At which biaxial strain in the (001) plane does the mean nearest-neighbour distance of Al4Sb3As (I-42m) come to 2.540 Å, within 0.002 Å? We settle this by calculations with PET-OMAD-S in UPET 0.3.1. Calculations are available only at the following settings: -2.4, -1.2, 0, +1.2 and +2.4 %.

The search opens with a run at 0 %, which gives 2.551 Å.
The value so far is too high. Since stretching a crystal usually moves its atoms apart, the next setting to try is −2.4 %, which gives 2.531 Å.
From a linear estimate based on the last two runs, the target should be reached near −1.3 %. The closest setting we can use is −1.2 %, and it yields 2.541 Å.
With that, the target is met within the tolerance, and the search ends.